## Finding the biaxial strain in the (001) plane that gives SiGe3O8 (Immm) a target mean nearest-neighbour distance

At which biaxial strain in the (001) plane does the mean nearest-neighbour distance of SiGe3O8 (Immm) come to 1.8054 Å, within 0.0020 Å? We answer this with calculations using PBE in VASP. We restrict the calculations to the settings -3, -2, -1 and 0 %, since the setup admits no others.

The first run, at -2 %, gives 1.8192 Å. The current value is too high. Since stretching a crystal usually moves its atoms apart, the search moves to -3 %, which gives 1.8058 Å. The value falls within the tolerance. We stop the search.